### A screen of crystals that contain magnesium by minimum direct gap

The task is to find, among 13 crystals that contain magnesium, one with a minimum direct gap of 1.71 eV, to within 0.10 eV. Each candidate is calculated separately with PBEsol+D3 in GPAW 26.7.0. The crystal structures were relaxed beforehand with PBE, a different method from the one used for the values here.

The table below lists each candidate with its mean atomic mass, which is known in advance.

| candidate | structure | mean atomic mass (u) |
|---|---|---|
| MgCd2SnO4 | Amm2 | 53.98 |
| MgZn3O4 | Pmm2 | 35.56 |
| MgSeO4 | Cmcm | 27.88 |
| MgCdS2 | R3m | 50.21 |
| MgZnCdTe3 | P3m1 | 97.48 |
| CaMg2Bi2 | P-3m1 | 101.33 |
| MgZn3Te4 | Pmm2 | 91.36 |
| MgS | P6_3mc | 28.18 |
| MgZn2O3 | Cmc2_1 | 33.84 |
| MgZn2TeS2 | Imm2 | 57.80 |
| Mg2Al3GaO8 | C2/m | 23.38 |
| Mg2CdAsP | P3m1 | 53.38 |
| MgZnO2 | P3m1 | 30.42 |

Earlier data on crystals that contain magnesium show a tendency that helps here. Those with a higher mean atomic mass mostly have a smaller minimum direct gap, and the next candidate is chosen accordingly.

The search starts with Mg2Al3GaO8, which gives 3.69 eV. That is too high, so the next candidate has a higher mean atomic mass: MgZn2TeS2, with 57.80 u. It gives 1.14 eV. A straight line through the last two results puts the target at a mean atomic mass of about 50.11 u. Of the candidates left, MgCdS2 comes nearest (50.21 u), and it gives 1.71 eV. The search ends with this crystal, after three runs.